Dependence of the lattice parameter a of AlN (zinc blende) on the share of Al replaced by In

The question is at which share of Al replaced by In the lattice parameter a of AlN (zinc blende) reaches 4.427 Å, within 0.030 Å. Calculations with PET-OMat-S+D3(BJ) in UPET provide the answer. Only the settings 0, 25, 50, 75 and 100 % can be examined, as the runs are restricted to these values.

A first run at 50 % produces 4.684 Å. To learn how the value responds, a second run at 25 % follows the first, too high, result. It gives 4.527 Å. Drawing a straight line through the last two points suggests a setting of about 9 %. The calculation at 0 %, the nearest possible value, gives 4.371 Å. The neighbouring settings 0 % and 25 % enclose the target of 4.427 Å, yet both results miss it by more than the tolerance. The best available choice is therefore 0 %, which gives 4.371 Å. A straight line between the two results meets the target near 9 %.

All runs mentioned in the preceding account are summarized below in their original order.

| share replaced (%) | a (Å) |
|---|---|
| 50 | 4.684 |
| 25 | 4.527 |
| 0 | 4.371 |